A search was made for the pressure at which the lattice parameter a of V2RuMo (Heusler) equals 6.010 Å to within 0.002 Å, using SCAN as implemented in VASP 6.6.1. Only the settings 0, 1.5, 3, 4.5 and 6 GPa can be examined, as the runs are restricted to these values.

At 0 GPa, the initial run yields 6.028 Å. It is known that pressure usually shortens the lattice parameters. As the result so far was too high, the search continued with 1.5 GPa, yielding 6.017 Å. A linear estimate based on the two most recent runs places the target near 2.5 GPa, so the next calculation is made at 3 GPa, the closest available setting. It yields 6.005 Å. No available setting meets the target of 6.010 Å within the tolerance. It falls between the results of the adjacent settings 1.5 GPa and 3 GPa, of which 3 GPa comes closest with 6.005 Å. Linear interpolation between them places the target at roughly 2.4 GPa.